**Finding a crystal with a given minimum direct gap among sheets that contain selenium**

The aim is to find a crystal among 12 sheets that contain selenium whose minimum direct gap is 1.071 eV, accurate to 0.020 eV. Candidates are run one at a time with vdW-DF-cx in SIESTA. The table below lists the mean nearest-neighbour distance for each candidate, taken from earlier calculations.

| candidate | form | mean nearest-neighbour distance (Å) |
|---|---|---|
| PtSnSe3S | 2 layers | 2.52 |
| InSe | 3 layers | 2.68 |
| GaInSe2 | 2 layers | 2.59 |
| GaSe | parallel, Se over Se | 2.48 |
| Bi2TeSe2 | turned 180°, Se over Se | 2.97 |
| MoTeSe | 3 layers | 2.62 |
| GeSb2Te3Se | single layer | 2.94 |
| ScSbTe2Se | single layer | 2.86 |
| InSbTe2Se | single layer | 2.92 |
| Ge2SeS | single layer | 2.50 |
| In4TeSeS2 | 2 layers | 2.61 |
| GeSb2Te2Se2 | single layer | 2.88 |

Among sheets that contain selenium, a larger mean nearest-neighbour distance has mostly gone with a smaller minimum direct gap in earlier results. We use this to choose the next candidate.

We start with InSe, which gives 0.816 eV. Since the value is too low, a crystal with a smaller mean nearest-neighbour distance comes next. That is PtSnSe3S, at 2.52 Å, and it yields 1.083 eV. The result meets the target of 1.071 eV, so this is the crystal we wanted.